Target mean nearest-neighbour distance of Si3N4 (P6_3/m): search over strain along [1-100] under uniaxial stress

Sought: the strain along [1-100] under uniaxial stress that gives Si3N4 (P6_3/m) a mean nearest-neighbour distance of 1.720 Å, within 0.001 Å. All runs were made with PBEsol+D3(BJ) in VASP. No settings other than -3, -2, -1 and 0 % were considered in the calculations.

The search is started at 0 %, where 1.729 Å is obtained. The next run used -2 %, which gave 1.723 Å. This setting was chosen on the side indicated by physics, since stretching a crystal usually moves its atoms apart and the preceding value was too high. By a linear estimate from the last two runs, the target lies at about -3.0 %. The run is made at the nearest available setting, -3 %, and gives 1.720 Å. The deviation from the target is within the tolerance. The search was therefore closed.